# A search among crystals of space group Cmcm for a given density: progress report

Among 13 crystals of space group Cmcm, we want one with a density of 5.19 g/cm³, accepting a deviation of up to 0.20 g/cm³. The candidates are run one by one with PBE in SIESTA 5.4.2.

The mean atomic mass is already known for each candidate and is listed in the table below.

```json
[
  {"candidate": "Y3ReO8", "mean atomic mass (u)": 48},
  {"candidate": "InPbI3", "mean atomic mass (u)": 141},
  {"candidate": "CaFeSO", "mean atomic mass (u)": 36},
  {"candidate": "LaNi", "mean atomic mass (u)": 99},
  {"candidate": "VB", "mean atomic mass (u)": 31},
  {"candidate": "Mg3CdF8", "mean atomic mass (u)": 28},
  {"candidate": "ScZr3N", "mean atomic mass (u)": 67},
  {"candidate": "CaGe", "mean atomic mass (u)": 56},
  {"candidate": "Au", "mean atomic mass (u)": 197},
  {"candidate": "Hg2PbP2", "mean atomic mass (u)": 134},
  {"candidate": "NaVNiO4", "mean atomic mass (u)": 28},
  {"candidate": "SrPd", "mean atomic mass (u)": 97},
  {"candidate": "NiB", "mean atomic mass (u)": 35}
]
```

For crystals of space group Cmcm, previous results suggest that the mean atomic mass and the density tend to rise together: a higher mean atomic mass mostly means a higher density. The search makes use of this.

We started with CaFeSO, which gives 3.69 g/cm³.

Since the value is too low, we picked CaGe, which has a higher mean atomic mass of 56 u. The result is 3.70 g/cm³.

The target lies higher, so we went to a crystal with a higher mean atomic mass: SrPd, at 97 u, which gives 5.83 g/cm³.

That is too high, so the next candidate should have a lower mean atomic mass. We chose ScZr3N, whose mean atomic mass is 67 u, and it gives 5.70 g/cm³.

The search has ended without a match. Taken together, the results so far and the rule that guided the search place the wanted crystal at mean atomic mass between 56 u and 67 u, but none of the untried candidates falls in that range. The nearest result came from ScZr3N, at 5.70 g/cm³.